# Target maximum zone-centre phonon frequency without LO shift for TiTaCuRu (F-43m), varying the pressure

Goal: find the pressure at which the maximum zone-centre phonon frequency without LO shift of TiTaCuRu (F-43m) reaches 223.8 cm⁻¹, within 0.9 cm⁻¹. Calculations with MACE-MPA-0 in MACE 0.3.16 answer this. Possible settings: 0, 2, 4 and 6 GPa only.

First run at 6 GPa gives 229.4 cm⁻¹.
4 GPa comes next, because the first run, made at an extreme setting, gave too high a value and left settings on one side only. Result: 223.5 cm⁻¹.
Close enough to 223.8 cm⁻¹, and the search stops here.